Pressure and the Poisson's ratio of C (diamond): locating a target value

Find the pressure for which the Poisson's ratio of C (diamond) equals 0.1130, within 0.0009. The calculations use PET-OMAD-S and run in UPET 0.3.1. Calculations are available only at 0, 3, 6, 9 and 12 GPa.

First, a run at 0 GPa. This gives 0.0946. Step 2. The value from the first run is too low. That run used an end setting, so all remaining settings lie on one side of it. We take 3 GPa next. The result is 0.0997. A straight line through the last two runs reaches the target at about 10.8 GPa. The nearest setting available is 12 GPa. It gives 0.1132. This value is close enough to the target of 0.1130. The search stops here.